Calculations with WC in GPAW, one candidate at a time, are used to find which of 12 crystals that contain cobalt has a formation energy of 0.4793 eV/atom, allowing 0.0300 eV/atom.

Earlier calculations already provide the mean nearest-neighbour distance of each candidate, listed in the table below.

| candidate | structure | mean nearest-neighbour distance (Å) |
|---|---|---|
| Ca2CoWO6 | Fm-3m | 2.0808 |
| TiAlCoMo | Pmmm | 2.5724 |
| TiCo | CsCl type | 2.5517 |
| ZrCo6Ge6 | P6/mmm | 2.4346 |
| CoAg | P4/mmm | 2.6466 |
| MnAlCo2 | Heusler | 2.4449 |
| Fe4Co2SiGe | P-4m2 | 2.4203 |
| ZrCo6Si5Ge | P6mm | 2.3655 |
| MnCo2Ge | Heusler | 2.4584 |
| ZrCoP | half-Heusler | 2.4452 |
| Al8CoCuRu2 | P4/mmm | 2.4663 |
| NbCo2Ni | P4/mmm | 2.5381 |

Past results for crystals that contain cobalt suggest that a larger mean nearest-neighbour distance mostly comes with a higher formation energy. The search leans on that tendency when picking candidates.

First in line is ZrCo6Si5Ge, with a calculated formation energy of -0.6243 eV/atom. The result falls short, which calls for a crystal with a larger mean nearest-neighbour distance. The choice falls on TiAlCoMo, at 2.5724 Å, and the calculation gives -0.2730 eV/atom. Since the value is below the target, the search moves to a crystal with a larger mean nearest-neighbour distance, namely CoAg (2.6466 Å), which gives 0.4664 eV/atom. That is within the tolerance, so this crystal is the one the search was looking for, found after three runs.